Question: which of the 12 crystals that contain carbon has a bulk modulus of 84.57 GPa, within 9.00 GPa? I calculate the bulk modulus with PET-OMAD-S in UPET 0.3.1, one candidate at a time.

Table of formation energy for the candidates, taken from earlier calculations:

\begin{tabular}{lrr}
\hline
candidate & structure & formation energy (eV/atom) \\
\hline
Hf2TiCN2 & P3m1 & -1.6599 \\
ZrTa4C5 & R-3m & -0.7716 \\
TaNb4CN4 & Amm2 & -1.1569 \\
Si2GeSnPbC3 & Cm & 0.6193 \\
Lu2MgC2 & P-3m1 & 0.0485 \\
Al4C3 & R-3m & -0.0956 \\
GePb4C3 & P-4m2 & 1.2554 \\
Zr3HfC2N2 & Cm & -1.5256 \\
MgGeC2N4 & C2/m & -0.2115 \\
WSiC2 & Pm & 0.3198 \\
In2TeC & R-3m & 0.6125 \\
Ta4NbC5 & C2/m & -0.6810 \\
\hline
\end{tabular}

I go by a trend from earlier results for crystals that contain carbon: the ones with a higher formation energy mostly have a lower bulk modulus.

First candidate: Zr3HfC2N2. Its bulk modulus comes out as 231.32 GPa.

Too high. I switch to a higher formation energy, choosing Lu2MgC2 at 0.0485 eV/atom: 118.13 GPa.

Taking the last two results as a straight line, the target lies at a formation energy near 0.5152 eV/atom, so I calculate In2TeC (0.6125 eV/atom) next: 80.21 GPa.

This is the crystal I was looking for, and the search ends after three runs.